We want to find the share of Cu replaced by Ag that brings the density of ScHfCu2 (P4/mmm) to 8.95 g/cm³, give or take 0.03 g/cm³, using PET-OMat-S in UPET 0.3.1. Runs can be done at 0, 25, 75 and 100 %, but not at any setting in between or beyond.

At 100 %, the first result is 9.09 g/cm³. Starting at one end of the range gave a value above what we want. From here the search can only go one way, so we try 25 %. The result is 8.64 g/cm³.

Drawing a straight line through the last two points puts the target near 77 %, so we run at 75 %, the closest setting available, and get 8.93 g/cm³. This lies within the tolerance, and we stop here after three runs.